## Finding the shear strain between [001] and [010] that gives PdSe2O5 (C2/c) a target band gap

We look for the shear strain between [001] and [010] at which PdSe2O5 (C2/c) has a band gap of 0.739 eV, within 0.007 eV, and run rev-vdW-DF2 calculations in VASP to find it. The data set contains runs at 0, +2.25, +4.5 and +6.75 % only.

The search begins at 0 %, which gives 0.822 eV.
A value that is too high at the outermost setting leaves only one direction open. The search therefore tries +4.5 % next and obtains 0.758 eV.
A straight line through the two latest runs hits the target at roughly +5.8 %. At +6.75 %, the nearest available setting, the result is 0.721 eV.
No setting meets the target. The results at +4.5 % and +6.75 %, two neighbouring settings, bracket 0.739 eV, but neither lies within the tolerance. The closest is +6.75 %, with 0.721 eV, and a straight line between the two results reaches the target at about +5.7 %.

The following table records all runs from this section in the order they ran.

| strain (%) | band gap (eV) |
|---|---|
| 0 | 0.822 |
| 4.5 | 0.758 |
| 6.75 | 0.721 |